To find which of 10 crystals that contain magnesium reaches a formation energy of -1.53 eV/atom to within 0.09 eV/atom, candidates were calculated in turn using PBEsol as implemented in VASP. The candidates and their volume per atom, as known from earlier calculations, are set out below.

\begin{tabular}{lr}
\hline
candidate & volume per atom (Å³) \\
\hline
Mg2HfTiO6 (Fm-3m) & 12.0 \\
MgScGaO4 (R3m) & 11.2 \\
BaCaMg4Sb4 (P2/m) & 29.8 \\
MgZn4Cd3O8 (Pm) & 13.4 \\
MgZnSi2Sb2As2 (C2) & 25.3 \\
MgZnAlGa3O8 (R3m) & 10.2 \\
MgTeO4 (Cmcm) & 13.3 \\
MgZnO2 (P6\_3mc) & 11.9 \\
MgCd3Te4 (Cc) & 34.0 \\
Mg3Se2S (P-3m1) & 19.2 \\
\hline
\end{tabular}

Earlier results for crystals that contain magnesium show that those with a larger volume per atom mostly have a higher formation energy, and this trend guided the choice. The search begins with Mg2HfTiO6, which gives -2.67 eV/atom. Too low a value calls for a larger volume per atom, so MgZnSi2Sb2As2, with 25.3 Å³, follows and gives -0.06 eV/atom. According to a linear estimate, the target corresponds to a volume per atom of about 17.8 Å³. The candidate closest to this among those left is Mg3Se2S (19.2 Å³), with a result of -1.33 eV/atom. Since the value exceeds the target, the next candidate is MgZn4Cd3O8, whose volume per atom is smaller at 13.4 Å³. Its result is -1.43 eV/atom. This is too high, so a crystal with a smaller volume per atom is taken next: MgTeO4, with a volume per atom of 13.3 Å³. It gives -1.53 eV/atom. Its result meets the target of -1.53 eV/atom within the tolerance, which identifies it as the crystal sought.